## Search among crystals of four elements for a crystal with a given density

The aim is to find, among 14 crystals of four elements, a crystal whose density is within 0.20 g/cm³ of 4.38 g/cm³. Each candidate is calculated in turn with r2SCAN+D3(BJ)-ATM in the unnamed plane-wave code. Known values of mean atomic mass for the candidates are given below.

| candidate | structure | mean atomic mass (u) |
|---|---|---|
| Ti2SiGeO8 | I-4m2 | 27.04 |
| HC4BrN | P-1 | 20.42 |
| Al2Ga2InAs5 | Imm2 | 68.28 |
| LuTaSi2O8 | I-4m2 | 45.01 |
| SiH9C3Cl | P2_1/m | 7.76 |
| KBa4P3O | I4/mcm | 77.48 |
| MgAg2GeSe4 | I-4 | 78.57 |
| HfTiGe2O8 | I-4 | 41.63 |
| Ba2TaAlO6 | Fm-3m | 57.86 |
| Cu2ZnSnS4 | I-42m | 54.93 |
| SnH9C3Br | P2_1/m | 17.41 |
| LiTa2AgO6 | R3 | 57.27 |
| TaW2CN2 | Cm | 98.11 |
| AlIn5Sb4As2 | Cm | 103.16 |

Earlier results for crystals of four elements show that those with a higher mean atomic mass mostly have a higher density, which guides the choice.

1. The search begins with SnH9C3Br, with a density of 2.35 g/cm³.
2. Being too low, the result calls for a higher mean atomic mass. HfTiGe2O8, with 41.63 u, gives 7.03 g/cm³.
3. The straight line through the last two results reaches the target near a mean atomic mass of 27.92 u. The nearest candidate left is Ti2SiGeO8 (27.04 u), with 4.48 g/cm³.

This is the crystal sought, and the search ends.